I tried to identify which of 13 crystals that contain potassium has a band gap matching 4.7 eV within 0.2 eV. For this I ran rev-vdW-DF2 calculations in CP2K, one candidate at a time.

Since the mean atomic mass was already available for all candidates, I collected it in this table.

| candidate | mean atomic mass (u) |
|---|---|
| K4ZnAsP (R3m) | 46.8 |
| K2Pb2SbP (P3m1) | 107.6 |
| K2ScTlCl6 (P4/mmm) | 54.0 |
| K2TlWF6 (Fm-3m) | 58.0 |
| KO (P6_3/mmc) | 27.5 |
| KSnAs (P6_3mc) | 77.6 |
| K2Ca2BrCl5 (Cmmm) | 41.6 |
| KLaRu2O6 (Amm2) | 47.6 |
| K2PbClF6 (Fm-3m) | 43.5 |
| K2PdF4 (P4/mmm) | 37.2 |
| KNaNb2O6 (P4/mmm) | 34.4 |
| KTaO3 (cubic perovskite) | 53.6 |
| KClO4 (F-43m) | 23.1 |

For crystals that contain potassium, earlier results suggest that the band gap is mostly smaller when the mean atomic mass is higher. I used this rule to pick candidates.

1. I started with KLaRu2O6, which gave 0.0 eV.
2. Since the result was below the target, I moved to a lower mean atomic mass and tried KClO4 (23.1 u), which gave 4.6 eV.

That meets the target of 4.7 eV within the tolerance, so this is the crystal I wanted, found after two runs.